The question was at which pressure LiAgSn2 (P-3m1) would have a Fermi velocity of 9.85 ×10⁵ m/s, to within 0.03 ×10⁵ m/s. Calculations with PBE in Elk 10.4.9 were used to answer it. For this question, the available settings were 0, 0.5, 1 and 2 GPa, and each run used one of these values.

The first setting tried was 0 GPa, and the result was 9.34 ×10⁵ m/s. With the first result too low at the outermost setting, only one direction was left to search. I then ran 0.5 GPa, and it gave 9.52 ×10⁵ m/s. A linear estimate based on the last two runs gave about 1.42 GPa. The run at the nearest available setting, 1 GPa, gave 9.65 ×10⁵ m/s. The last two runs, joined by a straight line, pointed to about 1.77 GPa. Since the nearest available setting was 2 GPa, the run was made there. It gave 9.87 ×10⁵ m/s. As this was close enough to 9.85 ×10⁵ m/s, the search was finished.